Question: at which biaxial strain in the (100) plane does the strain normal to the plane of Ga2CdTe4 (I-4) come to -1.9 %, within 0.2 %? I answer it with PBEsol calculations in VASP 6.6.1. I can only run the calculation at -2, -1, +1 and +2 %.

At +1 % the result is -1.0 %.

I need to correct a value that is too high. Given that a crystal that is stretched in a plane usually gets thinner across it, the setting to try is +2 %. It yields -2.0 %. This result is within the tolerance, so no further runs are needed.